The task is to find the share of Sn replaced by Si at which GeSn (zinc blende) has a density of 4.708 g/cm³, give or take 0.070 g/cm³. We use PBE in the unnamed plane-wave code and try one setting after another. Only 0, 25, 50, 75 and 100 % are available as settings for the runs, and any answer must be chosen from among them.

To get started, we calculate at 75 % and obtain 4.314 g/cm³. The value is below the target. Since one run does not show the direction, we try 50 % next and get 4.720 g/cm³. The result lies within the tolerance, which means the search is finished. Reaching 4.708 g/cm³ took two runs. Between the runs, the value would pass through exactly 4.708 g/cm³ at about 50.7 %, according to interpolation.